**How I found the biaxial strain in the (0001) plane for a chosen density in Ga3PN2 (P3m1)**

To find the biaxial strain in the (0001) plane that brings the density of Ga3PN2 (P3m1) to 5.49 g/cm³ (within 0.01 g/cm³), I ran a series of PET-OMAD-S calculations in UPET 0.3.1. I can only run the calculations at -3, -2, -1 and 0 %, so the answer has to come from one of those settings.

First I tried 0 %. That gives 5.33 g/cm³. The current value is too low. I went to -1 % because stretching a crystal usually lowers its density, and that run returned 5.41 g/cm³. A straight line through the last two runs reaches the target at about -2.0 %. The nearest setting I can use is -2 %, which gives 5.49 g/cm³. That falls inside the tolerance, and the search took three runs in total.